### Identifying a crystal with a specified mean nearest-neighbour distance among crystals of three elements

Calculations with PBE in Quantum ESPRESSO 7.5 were used to find which of 13 crystals of three elements has a mean nearest-neighbour distance of 2.24 Å, within 0.04 Å. We calculated one candidate at a time. For all candidates, the mean atomic mass is known in advance, as listed below.

```
candidate  structure  mean atomic mass (u)
NiAgO2      P6_3/mmc                 49.64
Ga4Sb3As        P3m1                 89.89
Hg2TeS         P-4m2                140.21
In2SbAs         P4mm                106.58
MnRh2Sn      Heusler                 94.87
LiSbTe2         R-3m                 95.97
Hf5GeN8          I-4                 76.94
ScPdC2        P4/nmm                 43.85
LaPd2Si2      I4/mmm                 81.58
ZrWN2          P-3m1                 75.77
LiBC        P6_3/mmc                  9.92
Zn5CuO6         P3m1                 40.54
LiGaO2      P4_12_12                 27.17
```

The search is guided by a trend seen in earlier results for crystals of three elements. In these, a higher mean atomic mass is mostly accompanied by a larger mean nearest-neighbour distance.

We started with NiAgO2, which gave 2.00 Å.

Since the value was below the target, we chose a crystal with a higher mean atomic mass. The choice was ZrWN2, at 75.77 u, which gave 2.23 Å.

It is therefore the crystal that was looked for. The search required two runs.